Which of 12 crystals that contain titanium has a shear modulus of 30 GPa, to within 7 GPa? We calculate the shear modulus with optB88-vdW in CP2K, one candidate at a time. We already have the mean nearest-neighbour distance for each candidate from previous calculations:

```
candidate         structure  mean nearest-neighbour distance (Å)
HfTiC2               P4/mmm                                2.249
Ba2TiSnO6             Fm-3m                                2.193
TiCl4                  P2/c                                2.259
HfTiS4                P-3m1                                2.495
HfTiCN               P4/mmm                                2.210
TiC               rock salt                                2.169
TiPdSn         half-Heusler                                2.703
TiSe2             CdI2 type                                2.571
TiTaC2               P4/mmm                                2.201
CaTiO3     cubic perovskite                                2.099
ZrTiS4                P-3m1                                2.511
BaTiS3                 P3m1                                2.604
```

Earlier results for crystals that contain titanium show that those with a larger mean nearest-neighbour distance mostly have a lower shear modulus. This guides the choice of the next candidate.

We calculate TiSe2 first and obtain 22 GPa. That is too low, so next we take a crystal with a smaller mean nearest-neighbour distance: ZrTiS4, whose mean nearest-neighbour distance is 2.511 Å. It gives 28 GPa. So this crystal is the answer, matching 30 GPa closely enough.